**The share of O replaced by S that gives MgAl2O4 (Cmcm) a chosen maximum gap near the Fermi level**

The task is to find a share of O replaced by S for MgAl2O4 (Cmcm). At that share of O replaced by S, the maximum gap near the Fermi level should be 5.468 eV, within 0.040 eV. Calculations with r2SCAN+rVV10 in the unnamed code answer this. The settings at which a calculation may be performed are restricted to 0, 2.5, 4.17 and 6.25 %.

Start at 4.17 %. The result is 5.383 eV. Too low so far. One point cannot show the trend. The next run is at 6.25 %, and it gives 4.826 eV. The result got worse. The search turns around to 2.5 %. The value there is 5.472 eV. The target is met within the tolerance. That ends the search after three runs.